### On the transverse speed of sound of crystals of space group C222_1 and the choice of a crystal with a set value

The question is which of 12 crystals of space group C222_1 has a transverse speed of sound of 4.8 km/s, within 0.1 km/s. The transverse speed of sound is calculated with MACE-MPA-0 in MACE 0.3.16, one candidate at a time. For each candidate, the mean nearest-neighbour distance had already been calculated. These values are as follows.

| candidate | mean nearest-neighbour distance (Å) |
|---|---|
| Na2MgSiO4 | 1.862 |
| AlGaBN3 | 1.714 |
| Na2HgSiO4 | 1.889 |
| AlGaBP3 | 2.142 |
| NaLiAl2Se4 | 2.472 |
| Na2ZnSiO4 | 1.858 |
| Na2CdSiO4 | 1.887 |
| AlPO4 | 1.573 |
| SiCO4 | 1.432 |
| GeSn3C2 | 2.294 |
| SiO2 | 1.620 |
| Si3GeSnC5 | 1.946 |

Among crystals of space group C222_1, a larger mean nearest-neighbour distance has in earlier results mostly gone with a lower transverse speed of sound, which served as a guide in choosing the next candidate.

The first candidate is Na2MgSiO4, whose transverse speed of sound comes out as 3.6 km/s. The value being too low, the search turns to AlPO4, which has a smaller mean nearest-neighbour distance (1.573 Å). Its calculated value is 3.8 km/s. Since the value falls short of the target, the next candidate is SiCO4, whose mean nearest-neighbour distance is smaller at 1.432 Å. Its result is 4.8 km/s. Its result meets the target of 4.8 km/s within the tolerance, which identifies it as the crystal sought.